Finding the strain along [111] under uniaxial stress at which MgO (rock salt) reaches a given volume per atom

I looked for the strain along [111] under uniaxial stress at which the volume per atom of MgO (rock salt) comes to 9.690 Å³, within 0.010 Å³, using rigid-ion Morse in LAMMPS 22 Jul 2025. The available settings for runs are -3, -1.5, 0, +1.5 and +3 %, and no others.

Starting at 0 % gives 9.530 Å³. The value so far is too low. Since stretching a crystal usually gives it more volume, the next run was +3 %, which gave 9.687 Å³. This meets the target of 9.690 Å³ within the tolerance, and the search stops after two runs.